## The density of crystals that contain nickel and the search for a target value

The aim was to find, among 9 crystals that contain nickel, a crystal with a density of 12.786 g/cm³ within 0.300 g/cm³. Calculations used PET-OMat-S in UPET 0.3.1, one candidate after another. The mean atomic mass of each candidate is known and given in the table.

```
candidate,structure,mean atomic mass (u)
HfNiSi2,Pmn2_1,73
Co2NiSi6,Immm,38
Lu2NiO4,I4/mmm,68
Ni2AsPS2,P2_1,48
Co3Ni4Pd,P2/m,65
NiCuRu2,R-3m,81
Ni3Ir,R-3m,92
TiCoNiSi3,R3m,42
MnCoNi2Pd2Pt2,Pmmm,104
```

The choice of candidates followed a trend from earlier results for crystals that contain nickel. In these, the mean atomic mass and the density mostly rise together.

1. The first calculation, for HfNiSi2, gives 8.569 g/cm³.
2. The result falls short of the target. MnCoNi2Pd2Pt2, with its higher mean atomic mass of 104 u, gives 12.697 g/cm³.

This crystal meets the target of 12.786 g/cm³, and the search ends.